This section concerns the biaxial strain in the (001) plane needed for the mean nearest-neighbour distance of AlCo (CsCl type) to reach 2.461 Å, within a tolerance of 0.001 Å. I ran PBE calculations in VASP at successive settings. Calculations can be carried out only at the following settings: -1, -0.5, 0, +0.5 and +1 %.

I started the search at 0 %, which gave 2.469 Å. The value obtained so far was too high. Since stretching a crystal usually moves its atoms apart, I chose -0.5 % as the next setting, which gave 2.465 Å.

A linear estimate from the last two runs places the target near -1.00 %. I therefore ran at -1 %, the closest setting available, and obtained 2.461 Å. This lies within the tolerance around the target of 2.461 Å, so I ended the search after three runs.